### Finding the biaxial strain in the (001) plane that gives Sr2TiO4 (I4/mmm) a target band gap

Using r2SCANh in VASP 6.6.1, we looked for the biaxial strain in the (001) plane at which the band gap of Sr2TiO4 (I4/mmm) equals 3.17 eV to within 0.01 eV. The geometries were taken from an earlier relaxation with PBEsol. The calculations can only be carried out at 0, +0.5, +1 and +1.5 %, so the answer has to come from among these settings.

Starting from +0.5 %, the result is 3.21 eV. That is above the target. To see which way the value moves, we also ran at 0 % and obtained 3.24 eV. A straight line through the last two runs reaches the target at about +1.17 %. The nearest available setting is +1 %, and it gives 3.17 eV. With that, the result sits within the tolerance of the target, and the search closes after three runs.